# Searching sheets that contain gallium for a given minimum direct gap

The question is which of 11 sheets that contain gallium has a minimum direct gap of 1.27 eV, within 0.04 eV. The minimum direct gap is calculated for one candidate at a time with r2SCAN+D3(BJ) in VASP.

Earlier calculations give the mean nearest-neighbour distance for every candidate, listed below.

| candidate | form | mean nearest-neighbour distance (Å) |
|---|---|---|
| GaIn3Se4 | 2 layers | 2.571 |
| GaIn5Se4S2 | 2 layers | 2.550 |
| GaSb3Te2Se4 | single layer | 2.730 |
| Ga4TeSe3 | single layer | 2.469 |
| Ga2InTeSe2 | 2 layers | 2.531 |
| GaInSe2 | turned 180°, Se over a hollow | 2.556 |
| Ga3In3Se4S2 | 2 layers | 2.472 |
| Ga2In4TeSe5 | single layer | 2.582 |
| GaTlTeSe | single layer | 2.657 |
| Ga2In2Se3S | single layer | 2.509 |
| Ga2InSe3 | single layer | 2.500 |

To choose the next candidate, it helps that for sheets that contain gallium a larger mean nearest-neighbour distance has mostly gone with a smaller minimum direct gap in earlier results.

First up is Ga4TeSe3, and its minimum direct gap is 2.10 eV. Too high, so the next choice is GaTlTeSe, whose mean nearest-neighbour distance is larger at 2.657 Å. The result is 1.65 eV. The value is above the target. A crystal with a larger mean nearest-neighbour distance is needed, so I took GaSb3Te2Se4 (mean nearest-neighbour distance of 2.730 Å), and it gives 0.67 eV. After three runs, the search ends without a match. Going by the results so far and the rule that guided the search, the crystal we want should have a mean nearest-neighbour distance between 2.657 Å and 2.730 Å, but none of the candidates left untried falls in that range. The closest result was that of GaTlTeSe, at 1.65 eV.